**Target density of states near the Fermi level among crystals of two elements**

The 14 crystals of two elements are searched for a density of states near the Fermi level of 0.261 states/eV per atom, within 0.040 states/eV per atom, by calculating one candidate at a time with rSCAN in Quantum ESPRESSO. The crystal structures were relaxed beforehand with PBE.

The mean atomic mass of each candidate is already known:

```json
[
  {"candidate": "Ni2Pt", "structure": "Immm", "mean atomic mass (u)": 104.2},
  {"candidate": "RuMo", "structure": "P3m1", "mean atomic mass (u)": 98.5},
  {"candidate": "RuMo", "structure": "R-3m", "mean atomic mass (u)": 98.5},
  {"candidate": "TaC", "structure": "P3m1", "mean atomic mass (u)": 96.5},
  {"candidate": "TiTa", "structure": "Cmmm", "mean atomic mass (u)": 114.4},
  {"candidate": "TiSi", "structure": "Cmmm", "mean atomic mass (u)": 38.0},
  {"candidate": "TiRh3", "structure": "Cu3Au type", "mean atomic mass (u)": 89.1},
  {"candidate": "VSi", "structure": "Cmmm", "mean atomic mass (u)": 39.5},
  {"candidate": "RuMo", "structure": "CsCl type", "mean atomic mass (u)": 98.5},
  {"candidate": "TiZn3", "structure": "Cu3Au type", "mean atomic mass (u)": 61.0},
  {"candidate": "Al3Cu2", "structure": "P-3m1", "mean atomic mass (u)": 41.6},
  {"candidate": "CoSi", "structure": "CsCl type", "mean atomic mass (u)": 43.5},
  {"candidate": "AlCo", "structure": "CsCl type", "mean atomic mass (u)": 43.0},
  {"candidate": "CoSi", "structure": "zinc blende", "mean atomic mass (u)": 43.5}
]
```

Among crystals of two elements, those with a higher mean atomic mass have mostly had a higher density of states near the Fermi level in earlier results, and the choice of candidates follows this.

1. TiRh3 comes first and gives 0.860 states/eV per atom.
2. Since the value is too high, the search moves to a lower mean atomic mass: CoSi (CsCl type) (43.5 u), giving 0.273 states/eV per atom.

With the result inside the tolerance of the target, this crystal is the one sought. The search took two runs.